## Finding a chosen in-plane Young's modulus among single layers

Among 14 single layers, one is wanted with an in-plane Young's modulus of 24 N/m, give or take 3 N/m. The in-plane Young's modulus comes from PET-OMat-S calculations in UPET 0.3.1, run for one candidate at a time. From earlier calculations, the candidates have the following values of mean nearest-neighbour distance.

```
candidate   mean nearest-neighbour distance (Å)
HfTiS4                                     2.47
PbI2                                       3.28
Ti2WTe3Se3                                 2.62
Mo3Se2S4                                   2.44
NbSe2                                      2.63
YBrO                                       2.56
CrSe2                                      2.49
GaAgSeS                                    2.47
BiTeI                                      3.14
HfTe2                                      2.90
TiW2Te3Se3                                 2.62
ScTeCl                                     2.75
HfSe2                                      2.69
HfS2                                       2.55
```

Earlier results for single layers show that those with a larger mean nearest-neighbour distance mostly have a lower in-plane Young's modulus, which helps guide the choice.

Starting with NbSe2, the calculation gives 52 N/m.

To bring the value down, a crystal with a larger mean nearest-neighbour distance is needed. HfTe2, with a mean nearest-neighbour distance of 2.90 Å, gives 39 N/m.

That is above the target. Next comes BiTeI, with a larger mean nearest-neighbour distance of 3.14 Å, and it gives 24 N/m.

This crystal is within the tolerance, and the search is complete.